Which pressure gives Zr (hcp) the wanted mean nearest-neighbour distance

The task is to find the pressure at which Zr (hcp) has a mean nearest-neighbour distance of 3.1472 Å, to within 0.0030 Å. The calculations use optB86b-vdW in VASP 6.6.1. The calculations can be set up for the following settings and no others: 0, 2, 4 and 6 GPa.

The first run, at 0 GPa, gives 3.1662 Å. It is known that pressure usually brings the atoms closer together. The value so far is too high, so the next run uses 2 GPa, with a result of 3.1476 Å. This meets the target of 3.1472 Å within the tolerance, and the search stops.